Using PBEsol in GPAW, we determine at which strain along [111] under uniaxial stress the transverse strain of MnFe (CsCl type) comes to −0.507 %, within 0.060 %. The runs were limited to -3, -1.5, +1.5 and +3 %, and any answer has to be chosen from among these settings.

At −3 %, the starting point, the result is 0.690 %. Because a crystal that is stretched in one direction usually shrinks across it, a result that is too high tells us which side to search on. The next run uses +1.5 % and gives −0.330 %. Since the last step helped but fell short, we move further, to +3 %, where the value is −0.648 %. Here the target falls in a gap. The results for the neighbouring settings +1.5 % and +3 % lie on either side of −0.507 %, and neither is within the tolerance. The nearest is +3 %, which gives −0.648 %. A linear estimate between the two places the target at roughly +2.3 %.